MgZn2CdS4 (P3m1): setting the strain normal to the plane by way of the biaxial strain in the (0001) plane

Using SevenNet-0 in SevenNet, we look for the biaxial strain in the (0001) plane that brings the strain normal to the plane of MgZn2CdS4 (P3m1) to -0.77 %, within 0.20 %. Keep in mind, though, that runs are possible at -2, -1, +1 and +2 % and nowhere in between.

The first run is at +2 %, and it comes out at -1.58 %.

What we have so far is too low. Physics helps here: a crystal that is stretched in a plane usually gets thinner across it. Following that, the next setting is -1 %, and it gives 0.79 %.

Following a straight line through the last two results lands us near +1.0 %. Running at the closest setting, +1 %, we get -0.79 %.

This lands close enough to -0.77 %, so we are done after three runs.